# Looking through crystals of space group Pmc2_1 for the right density

To find which of 10 crystals of space group Pmc2_1 has a density within 0.20 g/cm³ of 5.29 g/cm³, I calculated the candidates in turn with PET-OMAD-S, using UPET.

I already had the mean atomic mass for all of them:

| candidate | mean atomic mass (u) |
|---|---|
| ScVSiGe | 49.2 |
| TiPt2Si | 116.5 |
| Nb3BC | 60.3 |
| HfTiSi2 | 70.6 |
| WSiGe | 94.9 |
| AlGaPN | 35.4 |
| ScInN2 | 46.9 |
| HgCdTe2 | 142.1 |
| TiPdSi2 | 52.6 |
| AgAuHg2Te2I2 | 151.9 |

Earlier results for crystals of space group Pmc2_1 show that those with a higher mean atomic mass mostly have a higher density, so I used that to guide my choice. I began with WSiGe and found a density of 10.65 g/cm³. The result exceeded the target, and a candidate with a lower mean atomic mass was chosen, AlGaPN at 35.4 u. This gave 3.92 g/cm³. Joining the last two results with a straight line, I expected the target at a mean atomic mass of roughly 47.5 u. So I took ScInN2 (46.9 u) and got 5.27 g/cm³. That makes this the crystal I was after, matching 5.29 g/cm³ closely enough.